There are 14 crystals that contain tin to choose from. We want a maximum zone-centre phonon frequency without LO shift of 814 cm⁻¹, with a tolerance of 30 cm⁻¹. The unnamed code computes one candidate at a time with PBEsol.

The table below lists the known mean atomic mass of each candidate.

| candidate | structure | mean atomic mass (u) |
|---|---|---|
| Ba2TiSnO6 | Fm-3m | 54 |
| NbSn2BiO6 | Amm2 | 64 |
| SnSiO4 | P2_1/c | 35 |
| NiPd2Sn | Heusler | 98 |
| Ba3Ti2SnO9 | Cmmm | 51 |
| CuAuSn8 | C222 | 121 |
| TaSn2BiO6 | P4/mmm | 72 |
| AuSn3 | Cu3Au type | 138 |
| SnO2 | I-42d | 50 |
| MgAgSn | half-Heusler | 84 |
| CuAgSn2 | P-3m1 | 102 |
| SnS2 | Fd-3m | 61 |
| BeSnP2 | I-42d | 47 |
| ZrSn2Pb3O9 | Pmm2 | 73 |

Earlier results for crystals that contain tin show a pattern. Those with a higher mean atomic mass mostly have a lower maximum zone-centre phonon frequency without LO shift. This guides the choice.

We start with BeSnP2. The result is 593 cm⁻¹. Too low. The next candidate needs a lower mean atomic mass. We take SnSiO4, at 35 u. The result is 819 cm⁻¹. That is the crystal we wanted. The search took two runs.